# Matching a target density among crystals of space group C2/m

The question was which of 8 crystals of space group C2/m had a density of 3.9 g/cm³, within 0.2 g/cm³. The density was calculated for one candidate at a time with r2SCAN in VASP 6.6.1. Each candidate's mean atomic mass had been known before the search and is given here.

| candidate | mean atomic mass (u) |
|---|---|
| Y2Sc2GaN5 | 40.75 |
| VMoSi4 | 43.21 |
| Ga2S3 | 47.13 |
| Hf2Ti2VN5 | 57.37 |
| Ba2LaNbO6 | 60.25 |
| Ti5Se2S2 | 51.27 |
| MgMnO2 | 27.81 |
| Hf2Ti3N5 | 57.06 |

Earlier results for crystals of space group C2/m showed that those with a higher mean atomic mass mostly had a higher density, and this guided the choice of candidates. First, Ba2LaNbO6 was taken, giving a density of 6.2 g/cm³. Too high. The search moved to a lower mean atomic mass and chose Ga2S3, at 47.13 u, which gave 4.0 g/cm³. The search ended here, since this was the crystal that had been sought.